Which of 10 crystals of space group P4/mbm has a maximum zone-centre phonon frequency without LO shift of 322.28 cm⁻¹, within 50.00 cm⁻¹? The maximum zone-centre phonon frequency without LO shift is calculated for one candidate at a time with PBEsol in VASP 6.6.1.

For each candidate, the mean nearest-neighbour distance is already known from earlier calculations:

```
candidate  mean nearest-neighbour distance (Å)
Cs2BrF                                  3.0481
Ga2Mo3                                  2.5187
ScB2C2                                  1.7065
YB2C2                                   1.7464
Ta3Ga2                                  2.5473
Mo3P2                                   2.4715
LaB2C2                                  1.7874
Ta3B2                                   2.2326
Ta3Be2                                  2.3583
Cs2ClF                                  3.0144
```

For crystals of space group P4/mbm, earlier results suggest that the maximum zone-centre phonon frequency without LO shift is mostly lower where the mean nearest-neighbour distance is larger. The choice of candidates follows this trend.

1. First, YB2C2 is calculated. Its maximum zone-centre phonon frequency without LO shift is 1356.12 cm⁻¹.
2. To bring the value down, a crystal with a larger mean nearest-neighbour distance is chosen: Cs2ClF, at 3.0144 Å. It gives 215.07 cm⁻¹.
3. Since the value is too low, the search turns to a smaller mean nearest-neighbour distance, choosing Ta3Ga2 (2.5473 Å). It gives 312.01 cm⁻¹.

With this result the target is met, and the search among the crystals is complete.